### Dependence of the density of states near the Fermi level of Ti3VSi4 (Pmmm) on strain along [100] under uniaxial stress

The strain along [100] under uniaxial stress at which Ti3VSi4 (Pmmm) has a density of states near the Fermi level of 0.583 states/eV per atom (tolerance 0.004 states/eV per atom) is determined from a series of PBE calculations with CP2K 2026.2. The crystal structures were relaxed beforehand with PBEsol. Calculations are available only at -2.4, -1.2, 0, +1.2 and +2.4 %.

At 0 %, the calculation yields 0.615 states/eV per atom. Above target, direction unknown. A second run at -1.2 % gives 0.597 states/eV per atom. By a linear estimate from the two latest runs, the target lies at about -2.1 %. The run is made at -2.4 %, the nearest possible setting, and gives 0.584 states/eV per atom. This satisfies the tolerance for the target value 0.583 states/eV per atom, and the search ends after three runs.

Below, each run described above appears in the order it was made.

```
strain (%)  DOS within 0.2 eV of the Fermi level (states/eV per atom)
0                                                               0.615
-1.2                                                            0.597
-2.4                                                            0.584
```